The task was to find which of 9 crystals of space group R-3m has a degree of spin polarisation near the Fermi level of 28.9 %, within 2.0 %. The degree of spin polarisation near the Fermi level was calculated for one candidate at a time with PBE in FLEUR. Structural relaxation had been done separately, with LDA. The mean atomic mass was known for each candidate in advance:

```
candidate,mean atomic mass (u)
NiPt,126.9
FeW3,151.8
MnW3,151.6
TaCrC2,64.2
CoNiPt2Si2,94.0
CoPt,127.0
Sm2YZn4Cd,95.4
NaSmS2,59.4
NiPd,82.6
```

The choice was guided by earlier results for crystals of space group R-3m, among which a higher mean atomic mass mostly went with a lower degree of spin polarisation near the Fermi level.

1. Run one was done for CoPt and gave 62.8 %.
2. The value was above the target. FeW3 followed, with a higher mean atomic mass of 151.8 u, and yielded 28.9 %.

The requirement was met, and no further crystals were examined.